At what biaxial strain in the (0001) plane does In4SeSO4 (P-6m2) have a volume per atom of 15.24 Å³, within 0.02 Å³? Calculations with PBEsol in VASP 6.6.1 answer this. The data cover the settings -1, -0.5, 0, +0.5 and +1 % and no others.

A first calculation at +1 % returns 15.40 Å³.

So far the result is too high, and stretching a crystal usually gives it more volume. The search therefore moves to +0.5 %, which gives 15.32 Å³.

On a straight line through the previous two results the target falls at about 0.00 %. Running at 0 %, the nearest setting, gives 15.24 Å³.

The search is complete after three runs, since the result lies within the tolerance.